A wanted minimum direct gap for ZnH2SO5 (P-1): finding the right biaxial strain in the (100) plane

Here it is shown how the biaxial strain in the (100) plane can be found at which the minimum direct gap of ZnH2SO5 (P-1) equals 7.334 eV to within 0.008 eV. Each run is a calculation with mBJ in VASP. The structures were not relaxed in these calculations. They had already been relaxed with r2SCAN. The choice of settings is limited, since a run can be set up only at -3.6, -2.4, -1.2 and 0 %.

First, the calculation is run at −3.6 %, giving 7.354 eV. The search was started at an extreme setting, and the result came out too high. Only one direction is left open. With −2.4 %, the next run yields 7.316 eV. The target of 7.334 eV lies between the results for the neighbouring settings −3.6 % and −2.4 %, but neither result is within the tolerance. No setting meets the target. The closest is −2.4 %, with 7.316 eV. A straight line between the two results reaches the target at about −3.0 %.